At which biaxial strain in its plane does the film height of MoTe2 (single layer) reach 3.642 Å within 0.006 Å? Determined by calculations with PET-OMat-S in UPET 0.3.1. Calculations can be run at -2.4, -1.2, 0, +1.2 and +2.4 % and at no other settings.

Run 1 at 0 %: 3.615 Å. The value is too low, and the direction is not yet known. A second run at +1.2 % gives 3.586 Å.

A straight line through the last two runs reaches the target at about −1.1 %. The nearest available setting, −1.2 %, gives 3.646 Å. That matches 3.642 Å within tolerance, and the search stops here, after three runs.

All runs, in the order made:

\begin{tabular}{lr}
\hline
strain (\%) & height (Å) \\
\hline
0 & 3.615 \\
1.2 & 3.586 \\
-1.2 & 3.646 \\
\hline
\end{tabular}